Here the search runs over 11 crystals that contain lead. The aim is a volume per atom of 13.809 Å³, within 1.000 Å³, and each candidate is calculated separately with PBE in SIESTA 5.4.2. What we know in advance is the mean atomic mass of each candidate, shown in the table below.

\begin{tabular}{lrr}
\hline
candidate & structure & mean atomic mass (u) \\
\hline
Ti2Pb3O7 & I4/mmm & 69.1 \\
Cd7Pb & P4/mmm & 124.3 \\
Ba3LaPb2 & Immm & 160.9 \\
SnPb & R-3m & 163.0 \\
Li4ZnRh2Pb & R3m & 63.3 \\
SrSn2PbO6 & P4mm & 62.8 \\
CsPbBr3 & cubic perovskite & 116.0 \\
Ge2Sn3Pb9 & R3m & 169.0 \\
SiPb3 & P6\_3mc & 162.4 \\
Pb2TeS & P4/mmm & 143.5 \\
Si2Ge3Pb & C222 & 80.2 \\
\hline
\end{tabular}

Earlier results for crystals that contain lead show that those with a higher mean atomic mass mostly have a larger volume per atom. This guides the choice of the next candidate.

1. Starting with CsPbBr3, we find a volume per atom of 43.191 Å³.
2. Too high. Following the rule of thumb, we choose SrSn2PbO6, whose mean atomic mass of 62.8 u is lower, and find 14.478 Å³.

This crystal is therefore the one we were looking for.